# Among crystals that contain cadmium, a crystal with the wanted effective hole mass

We want to find which of 12 crystals that contain cadmium has an effective hole mass of 0.395 mₑ, within 0.007 mₑ. We calculate the effective hole mass for one candidate at a time with LDA in SIESTA. We first relax all structures with r2SCAN and then carry out the calculations on them.

Earlier calculations supply the band gap for all candidates, and I list them here.

| candidate | structure | band gap (eV) |
|---|---|---|
| Cd6Te5Se | Cm | 0.373 |
| Al4CdAs4Te | R3m | 0.646 |
| MgZnCd3Te5 | R3m | 0.765 |
| Cd2SeS | Cm | 0.712 |
| Cd6Te4SeS | Cm | 0.391 |
| ZnIn4CdSe8 | C2 | 0.864 |
| Mg3Cd3Te4S2 | Pm | 0.721 |
| Cd6Te3SeS2 | Cm | 0.329 |
| Cd2SeS | P3m1 | 0.550 |
| MgZn2Cd2Te5 | R3m | 0.719 |
| Cd6SeS5 | Cm | 0.848 |
| Al3GaCd2Se8 | C2 | 1.728 |

Among crystals that contain cadmium, a larger band gap mostly goes with a larger effective hole mass, according to earlier results. This guides which candidate I pick next.

We begin the search with Cd6Te4SeS. Its effective hole mass comes out as 0.132 mₑ.

With the result below the target, we turn to a larger band gap. The candidate ZnIn4CdSe8 has a band gap of 0.864 eV and gives 0.242 mₑ.

Because the result is too low, we move to a larger band gap and choose Al3GaCd2Se8 (1.728 eV). Its result is 0.391 mₑ.

That is close enough to 0.395 mₑ, and the search ends with this crystal.